Goal: find the thickness of a film with (11-20) faces at which the surface energy of RuWN2 (P3m1) reaches 1.914 J/m², within 0.009 J/m². Calculated with LDA in Quantum ESPRESSO. We can compute at 4.2, 5.6, 7.1 and 8.5 Å and at no other settings.

Initial setting 5.6 Å. Got 1.867 J/m².

Value too low so far. Direction unknown, so tried 4.2 Å. Got 1.914 J/m². Close enough to 1.914 J/m². Search done after two runs.